With PBEsol in VASP 6.6.1, 14 films that contain yttrium are calculated one at a time until an ionisation energy within 0.10 eV of 5.69 eV is found.

The candidates and their band gap, as obtained in earlier calculations, are set out below.

```
candidate          crystal structure                   film  band gap (eV)
YAsO4(001)                    I4_1/a                  5.6 Å            3.8
Na2YBiS4(11-20)                    –  8 Å, Y at the surface            2.7
YSc4N5(100)                     I4/m                  3.6 Å            1.0
Y2Hf2O7(010)                    C2/m                 14.1 Å            3.6
YIn2Cu3O6(010)                  C2/m                 15.2 Å            0.8
YSc2InN4(100)                 I4/mmm                  4.6 Å            1.2
YTeF(11-20)                     R-3m                  4.1 Å            1.9
Y2Sc3N5(010)                    Immm                  4.6 Å            0.4
BaY2NiO5(100)                   Immm                  3.7 Å            1.0
YSc3InN5(110)                   I4mm                  9.2 Å            0.7
LaLuY2O6(010)                     Cm                  5.5 Å            2.5
YSc2AlN4(010)                     Cm                  6.3 Å            1.6
Y2Sc4Ga3N9(10-10)                  –  8 Å, Y at the surface            0.9
Y2ScAlN4(11-20)                  R3m                  6.5 Å            1.2
```

The choice is guided by earlier results for films that contain yttrium: in most of them, a larger band gap is accompanied by a higher ionisation energy.

LaLuY2O6(010) is calculated first, giving an ionisation energy of 3.96 eV. Since the value lies below the target, YAsO4(001) is chosen for its larger band gap of 3.8 eV. Its result is 7.42 eV. A straight line through the last two results puts the target at a band gap of about 3.1 eV. Of the remaining candidates, Na2YBiS4(11-20) (2.7 eV) comes nearest, and it gives 5.05 eV. Below target. Next: Y2Hf2O7(010), larger band gap (3.6 eV). Result: 5.67 eV. This crystal meets the target of 5.69 eV, which concludes the search after four runs.